A worked example: the volume per atom of BaCl2 (Pnma) as a function of the biaxial strain in the (100) plane

Suppose we need the volume per atom of BaCl2 (Pnma) to be 28.892 Å³, to within 0.030 Å³. At which biaxial strain in the (100) plane does that happen? Calculations with PBEsol in CP2K can tell us. For this question, the allowed settings are -0.75, 0, +0.75 and +1.5 %. A run at any other setting is not possible.

To begin, a run at 0 % yields 28.650 Å³. So far the value is too low. Since stretching a crystal usually gives it more volume, the next setting should lie on the side this points to, so we try +1.5 %. It gives 29.096 Å³. A straight line through the last two runs reaches the target at about +0.81 %. The nearest available setting is +0.75 %, which gives 28.871 Å³. That is within the tolerance, so +0.75 % is the answer, with 28.871 Å³ after three runs.